This part looks for a crystal among 11 films with (001) faces whose ionisation energy is 6.658 eV, with a tolerance of 0.100 eV. Candidates are calculated one after the other with HSE06, using Quantum ESPRESSO. For the relaxation of the crystal structures, PBEsol was used, a different method from the one behind these values.

The table below lists the band gap of each candidate, taken from earlier calculations.

| candidate | crystal structure | film | band gap (eV) |
|---|---|---|---|
| RbBr(001) | rock salt | 13.6 Å | 5.346 |
| RbCl(001) | rock salt | 13.1 Å | 5.992 |
| KH(001) | – | 11 Å, K at the surface | 3.853 |
| CsI3(001) | Pnma | 10.1 Å | 2.721 |
| CsKH2(001) | – | 11 Å, Cs at the surface | 1.962 |
| Cu2S(001) | – | 8 Å, Cu at the surface | 2.141 |
| CsBr(001) | rock salt | 10.8 Å | 5.312 |
| Ba2BrCl3(001) | – | 9 Å, Br at the surface | 6.196 |
| Si(001) | diamond | 9.5 Å, H-capped | 1.987 |
| Ti3S2O4(001) | – | 7 Å, S at the surface | 2.029 |
| Ba2Cl3F(001) | – | 9 Å, F at the surface | 5.978 |

For films with (001) faces, previous calculations suggest that a larger band gap usually goes together with a higher ionisation energy. The search made use of this trend.

1. The search starts with CsBr(001), which gives 6.411 eV.
2. This is too low, so the next candidate has a larger band gap: RbBr(001), with 5.346 eV. It gives 6.611 eV.

This matches the target of 6.658 eV within the tolerance, so the search among the crystals ends here.